At which biaxial strain in the (10-10) plane does the density of BiFeO3 (R3c) reach 9.43 g/cm³, within 0.01 g/cm³? We answer this with LDA calculations in the unnamed plane-wave code. Runs are only possible at the following settings: -1, 0, +1 and +2 %.

The search begins at -1 %, with a result of 9.62 g/cm³. So far the value is too high. Since stretching a crystal usually lowers its density, the next run moves to the side that this points to, with +1 %, and gives 9.43 g/cm³. Since this lies within the tolerance, no further runs are needed.